At which share of Cl replaced by Br does the volume per atom of K2WCl6 (Fm-3m) reach 32.4 Å³, within 0.3 Å³? This is answered with PBE calculations in GPAW 26.7.0. Possible runs are restricted to the settings 0, 16.7, 50, 83.3 and 100 %.

A first calculation at 0 % gives 27.3 Å³. First run: extreme setting, value too low. Only the settings on one side remain, so 16.7 % comes next. Result: 28.3 Å³.

Drawing a straight line through the last two points puts the target near 85 %. We run at 83.3 %, the closest setting, and get 31.8 Å³. From the last two results, a straight line meets the target at roughly 95 %. The run at 100 %, the closest available, gives 32.6 Å³. That is close enough to the target 32.4 Å³, and the search ends after four runs.